The aim is a crystal with an effective electron mass of 0.286 mₑ, within 0.020 mₑ, chosen from 16 crystals of three elements. Candidates are calculated one by one with LDA in Quantum ESPRESSO 7.5.

From earlier calculations I already know the band gap of each candidate:

```
candidate,band gap (eV)
CdPbTe2 (R3m),0.7
Al5AsP4 (R3m),1.2
MgSn2Br6 (P-31m),1.5
Sc5GaN6 (P-62m),0.7
NaSbTe2 (R-3m),0.7
VCoSn (half-Heusler),0.6
RbLaS2 (R-3m),2.4
YInN2 (P3m1),0.5
CdZnS2 (P-4m2),1.3
ZrGeO4 (I-4m2),3.2
Na3LiO2 (Pn-3m),2.6
CaMgGe (half-Heusler),0.7
ZrSiO4 (Pmmn),2.5
MgHgO2 (R-3m),1.8
ZrHfO4 (Pmmn),4.2
ZrSiC2 (P6_3mc),0.6
```

For crystals of three elements, I know from earlier results that the effective electron mass mostly rises with the band gap. Where I need a larger effective electron mass, I pick a candidate whose band gap is larger. For ZrGeO4, the first candidate, I find 0.602 mₑ. That is too high, so I turn to a crystal with a smaller band gap: CdZnS2, at 1.3 eV. It gives 0.136 mₑ. From a linear estimate based on the last two results, the target should lie near a band gap of 1.9 eV. The closest remaining candidate is MgHgO2 (1.8 eV). It gives 0.375 mₑ. A straight line through the last two results puts the target at a band gap of about 1.6 eV. Of the crystals left, MgSn2Br6 comes nearest, at 1.5 eV, and it gives 0.336 mₑ. This is where the search ends without a match. The rule and the results both point to a band gap between 1.3 eV and 1.5 eV, and no untried candidate has one there. The nearest result belongs to MgSn2Br6, at 0.336 mₑ.